Which of 12 crystals of space group R3m that contain oxygen has a density of 4.98 g/cm³, within 0.10 g/cm³? Density is calculated for one candidate at a time with r2SCAN in VASP.

Known values of mean atomic mass for all candidates:

```
candidate  mean atomic mass (u)
ScSbO3                    42.94
MgZn3CdO5                 41.28
CaZn3O4                   37.53
SiGeSn2O8                 38.84
NaHO                      13.33
ZrTiSn2O6                 47.25
GaAsO3                    38.53
Zn3GaInO6                 43.33
MgCdO2                    42.18
CsClO3                    43.27
ScTiO3                    28.16
CoBiO3                    63.18
```

Among crystals of space group R3m that contain oxygen, a higher mean atomic mass has mostly gone with a higher density in earlier results, and the search uses this. The search starts with CoBiO3, which gives 8.87 g/cm³. Too high. Next candidate with a lower mean atomic mass: CaZn3O4 (37.53 u), result 4.74 g/cm³. A straight line through the last two results puts the target at a mean atomic mass of about 39.02 u. Of the candidates left, SiGeSn2O8 comes nearest, at 38.84 u, and it gives 2.76 g/cm³. The result for SiGeSn2O8 moved away from the target, contrary to the rule of thumb. Mean atomic mass is therefore not the only factor. Since the value is below the target, ZrTiSn2O6 is chosen for its higher mean atomic mass (47.25 u). Result: 5.77 g/cm³. Linear estimate from the last two results: mean atomic mass ≈ 45.04 u. Nearest remaining candidate: Zn3GaInO6 (43.33 u), result 5.91 g/cm³. Zn3GaInO6 does not follow the rule of thumb: its result lies further from the target. Mean atomic mass alone does not determine the outcome. Since the value is above the target, MgCdO2 is chosen for its lower mean atomic mass (42.18 u). Result: 5.00 g/cm³. This is the crystal being searched for, and the search ends.